## Which of the crystals that contain lithium has the wanted maximum zone-centre phonon frequency without LO shift

The search covers 9 crystals that contain lithium. Goal: a maximum zone-centre phonon frequency without LO shift of 502.49 cm⁻¹, within 10.00 cm⁻¹. Each candidate is run separately with PBE+D3 in VASP 6.6.1.

The volume per atom of every candidate is known from earlier calculations and listed below.

| candidate | structure | volume per atom (Å³) |
|---|---|---|
| LiAsSe2 | C2/m | 21.200 |
| LiSbS2 | R-3m | 20.025 |
| LiBi | P4/mmm | 22.998 |
| LiF | rock salt | 7.963 |
| Li3P | P6_3/mmc | 13.883 |
| LiSbSe2 | R-3m | 22.769 |
| LiC | Immm | 11.355 |
| CaLiGaAs2 | P3m1 | 21.090 |
| LiSbTe2 | R-3m | 27.874 |

For crystals that contain lithium, a larger volume per atom has mostly come with a lower maximum zone-centre phonon frequency without LO shift in earlier results, and the choice uses this.

To begin, LiBi was calculated. It gives 267.58 cm⁻¹. Below target, so CaLiGaAs2 is chosen for its smaller volume per atom of 21.090 Å³. It yields 371.98 cm⁻¹. Joining the last two results by a straight line points to a volume per atom of roughly 18.705 Å³. LiSbS2 lies nearest with 20.025 Å³ and yields 284.62 cm⁻¹. Against the tendency, LiSbS2 landed further from the target. Clearly volume per atom alone does not decide. To bring the value up, the next candidate has a smaller volume per atom: Li3P (13.883 Å³). It returns 507.98 cm⁻¹. That matches 502.49 cm⁻¹ within the tolerance, so this is the crystal.